This search targets a volume per atom of 23.9 Å³ (within 0.1 Å³) for Na6GeS (P-6m2), varying the pressure. All runs use CHGNet 0.3.0 in the chgnet package. Runs can be performed at 0, 1, 2 and 4 GPa, but not at any intermediate setting.

The first calculation, at 4 GPa, yields 22.0 Å³.

The value we have is too low, and pressure lowers the volume per atom. This places the next run at 1 GPa, which returns 23.9 Å³. The result falls within the tolerance, and no further runs are needed.